Aim: find the biaxial strain in the (0001) plane at which SiPbSe3 (R3m) has an in-plane stress of -1.840 GPa, within 0.100 GPa, using rev-vdW-DF2 in VASP. Calculations can be done at -1.6, -0.8, +0.8 and +1.6 % and at no other settings.

Starting at -0.8 % gives -0.860 GPa. More stretching needs more tensile stress. With the current value too high, the next setting is -1.6 %, which yields -1.830 GPa. The result is within tolerance, which ends the search after two runs.